Here the question is at which share of Ti replaced by V the lattice parameter a of TiS2 (rutile) comes to 5.84 Å (within 0.01 Å). Calculations with r2SCAN in the unnamed code provide the answer. Runs are available at 0, 25, 50, 75 and 100 % and at no other settings.

At 50 %, the starting point, the result is 5.79 Å. This is too low, and a single run does not tell us which way to go, so we made a second run at 100 %. It gives 5.70 Å.

A straight line through the last two runs reaches the target at about 22 %. The nearest available setting is 25 %, which gives 5.82 Å. Since the previous step had not gone far enough, we moved further in the same direction, to 0 %, which gives 5.87 Å. We could not find a setting within the tolerance of the target. The neighbouring settings 0 % and 25 % give results on either side of 5.84 Å, and 25 % is the closer one at 5.82 Å. A linear estimate between them reaches the target near 15 %.